Which of 15 crystals that contain palladium has a density of states near the Fermi level of 0.38 states/eV per atom, within 0.03 states/eV per atom? We calculate the density of states near the Fermi level one candidate at a time with PBE in the unnamed plane-wave code.

From earlier calculations, the candidates have the following values of volume per atom.

```
candidate	volume per atom (Å³)
Ag3Pd (I4/mmm)	17.1
FeCoPd2 (Pmmm)	13.6
AuPd3Sn4 (C2/m)	21.3
AlPd3Pb2 (R-3m)	19.4
Fe2PdPt (Pmmm)	13.9
LaPd2Ge2 (I4/mmm)	19.8
Fe4Co3Pd (P4/mmm)	12.2
LaPd2Si2 (I4/mmm)	18.5
ZnPd4Pb (P-6m2)	16.8
NiCuAgPd (Cm)	14.1
Au7Pd (Fm-3m)	17.6
LaPd2As2 (P4/mmm)	20.2
Al2Cd3Pd3 (Pmm2)	17.2
CoNiPdPt (Pmmm)	13.4
Sc2Pd3Ru3C2 (P-4m2)	14.0
```

For crystals that contain palladium, earlier results suggest that the density of states near the Fermi level is mostly lower where the volume per atom is larger, and the search follows this trend.

The first candidate is Fe2PdPt, with a density of states near the Fermi level of 0.68 states/eV per atom.

The value is above the target. The next candidate should have a larger volume per atom. ZnPd4Pb has 16.8 Å³, and it gives 0.40 states/eV per atom.

This crystal is the one we were looking for, and the search ends here after two runs.